Using MACE-MPA-0 in MACE 0.3.16, we calculate the transverse speed of sound of 12 crystals that contain lithium one after the other until one of them comes within 0.07 km/s of 1.79 km/s.

For every candidate we already know the mean atomic mass, as listed below.

| candidate | structure | mean atomic mass (u) |
|---|---|---|
| LiInO2 | R-3m | 38 |
| LiSbO2 | R-3m | 40 |
| Li3AlGa2O6 | C2/m | 24 |
| NaLiGeTeO6 | R3 | 33 |
| LiTa2AgO6 | R-3 | 57 |
| Li2Ga2CdSn | R3m | 64 |
| LiZnP | half-Heusler | 34 |
| Li6ZnCd | R-3m | 27 |
| LiZr2InNi | Cmmm | 73 |
| SrLi3AuSb2 | R3m | 78 |
| LiAgTe | half-Heusler | 81 |
| Li6CS | P-6m2 | 11 |

In crystals that contain lithium, as earlier results show, the transverse speed of sound mostly decreases as the mean atomic mass becomes higher. This served as our guide in the search. The search begins with Li3AlGa2O6. Its transverse speed of sound is 4.44 km/s. The result is above the target. We therefore pick LiAgTe, whose mean atomic mass is higher at 81 u, and obtain 1.55 km/s. The next candidate is chosen with a straight line through the last two results, which meets the target at a mean atomic mass of about 76 u. This is closest to SrLi3AuSb2 (78 u), which gives 1.78 km/s. This crystal is the one the search was after. Finding it took three runs in total.